Finding the biaxial strain in the (0001) plane that gives Sc2P3H3O9 (P6_3/m) a specified band gap

For Sc2P3H3O9 (P6_3/m), the biaxial strain in the (0001) plane is sought at which the band gap equals 6.693 eV within a tolerance of 0.005 eV. The calculations are done with HSE06 in the unnamed code. The structures entering these calculations were taken from an earlier relaxation with PBE. Runs are possible at -1.5, -0.75, 0, +0.75 and +1.5 %, and at no intermediate or other setting.

The initial calculation at +1.5 % yields 6.606 eV. The first run, at the extreme setting, gave a value that was too low, which leaves only one direction open. The run at +0.75 % comes next and yields 6.636 eV. Taking the last two runs and assuming a straight line, the target is expected near -0.67 %. The nearest possible setting is -0.75 %, and it gives 6.694 eV. The target is thus met within the tolerance, and the search concludes after three runs.